Goal: a volume per atom of 11.24 Å³ for Hf2MoCN2 (P3m1), within 0.01 Å³, by choice of biaxial strain in the (0001) plane. The runs are done with PBE+rVV10L in VASP. Only the settings -1.5, -1, -0.5 and 0 % are available for runs.

We start at -1.5 % and obtain 11.18 Å³. It is known that stretching a crystal usually gives it more volume. The value so far is too low, so the next run uses -1 %, with a result of 11.24 Å³. The target is reached at -1 %, with 11.24 Å³. This took two runs.